**Pressure as a control on the volume per atom of Zn2SeS (P3m1)**

For Zn2SeS (P3m1), the question is which pressure yields a volume per atom of 20.01 Å³ within 0.04 Å³. Calculations with r2SCAN+D3(BJ), carried out in the unnamed code, provide the answer. No settings other than 0, 1, 2 and 3 GPa were considered in the runs.

The search opens with a run at 0 GPa, which gives 20.79 Å³.
The current value is too high, and the physics offers a clear guide here: pressure lowers the volume per atom. Following this, the search turns to 1 GPa, where the value is 20.53 Å³.
Fitting a straight line to the last two results gives an estimate of about 3.0 GPa. The nearest available choice is 3 GPa, where the calculation returns 20.03 Å³.
The value falls within the tolerance, and the search stops here, having used three runs.